Among 9 crystals that contain tantalum, we look for one with a Young's modulus of 449.35 GPa ± 10.00 GPa. Candidates are calculated one by one with MACE-MPA-0 in MACE 0.3.16.

Known volumes per atom of the candidates, from earlier calculations:

| candidate | structure | volume per atom (Å³) |
|---|---|---|
| Ta3Nb3Sn2 | Pmm2 | 18.77 |
| TaMoN2 | P6_3/mmc | 10.40 |
| TiTaWC3 | Imm2 | 10.56 |
| TaAl6W | C2/m | 14.77 |
| Na2Li2TaNb3O12 | R3 | 11.90 |
| TaVO4 | P2_1 | 10.70 |
| TiTaSi | Pnma | 16.12 |
| TaVWSi6 | I4mm | 13.59 |
| TaGe | P6_3/mmc | 21.81 |

Guide: among crystals that contain tantalum, earlier results link a larger volume per atom with a lower Young's modulus in most cases.

1. Na2Li2TaNb3O12 is calculated first and gives 122.16 GPa.
2. The value falls short of the target, so the choice moves to a smaller volume per atom. TaMoN2 (10.40 Å³) gives 448.11 GPa.

This crystal meets the target 449.35 GPa, and the search ends.